This section describes a search for the biaxial strain in the (001) plane that brings the volume per atom of ZnS (zinc blende) to 19.365 Å³, with a tolerance of 0.020 Å³. All runs use PBEsol in Quantum ESPRESSO 7.5. Runs are possible at the following settings only: -0.8, 0, +0.8 and +1.6 %.

The first run is made at +0.8 % and gives 19.265 Å³. So far the result is too low. It is known that stretching a crystal usually gives it more volume. The search is therefore moved to +1.6 %, and 19.374 Å³ is obtained. Since 19.374 Å³, obtained at +1.6 %, is within the accepted tolerance, +1.6 % is taken as the result of the search. If the results are interpolated, a value of exactly 19.365 Å³ corresponds to a setting of about +1.534 %.